Here the task is to find the share of Ru replaced by Ni that brings the mean nearest-neighbour distance of GaRu (CsCl type) to 2.5900 Å, with a tolerance of 0.0050 Å. The runs are done with PBEsol in VASP. My calculations are limited to the following settings: 0, 33.3, 66.7 and 100 %.

My first calculation is at 100 %. It gives 2.4873 Å. My first run used a setting at one end of the range, and the value came out too low. That leaves settings on one side only, so I try 66.7 % next, which gives 2.4942 Å.

The last step went the right way but not far enough, so I go on to 0 %. This gives 2.5886 Å. That is within the tolerance, so I stop here.